The aim of this search is to identify, among 11 crystals that contain zirconium, one whose band gap equals 2.522 eV to within 0.100 eV. Each candidate was calculated individually with CP2K at the PBEsol level. The crystal structures had previously been relaxed with r2SCAN. For all candidates, the mean atomic mass is available beforehand, as listed below.

```
candidate     structure  mean atomic mass (u)
MgZrN2             P3m1                  35.9
ZrHf3S8            P2/m                  73.6
ZrHf3O8            P2/m                  62.9
ZrSiGe2O6          Amm2                  36.1
ZrCo2       cubic Laves                  69.7
KBaZrNbO6         F-43m                  45.7
Ba3Zr2HfO9       P4/mmm                  61.1
ZrSi3O8            Immm                  25.3
Zr2AlSb3          P-4m2                  95.8
BaSrZrHfO6        F-43m                  59.1
ZrTaAlC           P-6m2                  77.8
```

For crystals that contain zirconium, earlier calculations indicate that the band gap is mostly smaller where the mean atomic mass is higher. This relation informed the order in which candidates were examined.

Starting with KBaZrNbO6, the calculated band gap is 2.287 eV. This is too low, so a crystal with a lower mean atomic mass was chosen next: ZrSiGe2O6, with a mean atomic mass of 36.1 u. It gives 2.511 eV. At 2.511 eV, ZrSiGe2O6 fulfils the target of 2.522 eV, and the search ends after two runs.